This section searches 11 crystals that contain barium for an elastic constant C33 of 92.9 GPa within 2.0 GPa, calculating one candidate after another with PET-MAD-S 1.6 in UPET 0.3.1. Values of mean nearest-neighbour distance for the candidates, from earlier calculations:

| candidate | structure | mean nearest-neighbour distance (Å) |
|---|---|---|
| BaLi4P2 | I4_1/amd | 2.52 |
| Ba2VInO6 | P4/mmm | 2.13 |
| Ba2HfSe4 | I4/mmm | 2.78 |
| Ba2Na2CS | P-6m2 | 2.83 |
| BaAlPb | P-6m2 | 3.10 |
| BaMgCl2F2 | R-3m | 2.61 |
| BaCu2AsP | I4mm | 2.56 |
| BaSrBi | I4/mmm | 3.46 |
| BaLiSb | P-6m2 | 3.08 |
| BaSrF4 | P4/mmm | 2.56 |
| BaSrCl4 | P4/mmm | 3.07 |

The choice is guided by earlier results for crystals that contain barium, in which a larger mean nearest-neighbour distance was mostly accompanied by a lower elastic constant C33.

1. The first run, on BaLiSb, yields 60.5 GPa.
2. The value is below the target, which calls for a smaller mean nearest-neighbour distance. Ba2HfSe4, at 2.78 Å, gives 93.8 GPa.

Ba2HfSe4 meets the target with 93.8 GPa.